Task: among 14 crystals of space group P4/mmm that contain indium, find one with an elastic constant C44 of 71.72 GPa, within 6.00 GPa. Method: PBEsol. Program: VASP. One candidate per run. Known values of mean nearest-neighbour distance from earlier calculations are given in the table for each candidate.

```
candidate  mean nearest-neighbour distance (Å)
Ga3InN4                                  2.075
Sc2InBN4                                 1.841
LuGaIn2                                  3.090
Al5InN6                                  1.996
LuAlIn2                                  3.107
ZrZn2In                                  2.914
NaInO                                    2.271
InAg2Au                                  2.887
Y2Sc5InN8                                2.277
TiIn                                     2.961
InCuAu2                                  2.835
RbHf2InO6                                2.148
Ti2InW                                   2.758
Al2GaInN4                                2.039
```

Guide for the search: in earlier results for crystals of space group P4/mmm that contain indium, the elastic constant C44 is mostly lower where the mean nearest-neighbour distance is larger. Al2GaInN4 is calculated first. The elastic constant C44 is 192.91 GPa. Above the target. Next candidate: ZrZn2In, with a larger mean nearest-neighbour distance of 2.914 Å. Result: 71.70 GPa. This crystal is the one sought. The search ends.